For CeS (rock salt) I wanted the thickness of a film with (110) faces at which the mean nearest-neighbour distance reaches 2.8196 Å, within 0.0030 Å. I searched for it with r2SCAN calculations in the unnamed code. The available settings are 4, 10.1, 16.1 and 22.1 Å. No runs are possible between or beyond these values.

I began with a run at 16.1 Å and got 2.8135 Å. The value is too low, and one run alone does not show the direction. A second run at 4 Å gave 2.7496 Å. This took the value further from the target. I went the other way, to 22.1 Å, and got 2.8208 Å. Since this lies within the tolerance, no further runs were needed. The search took three runs in total.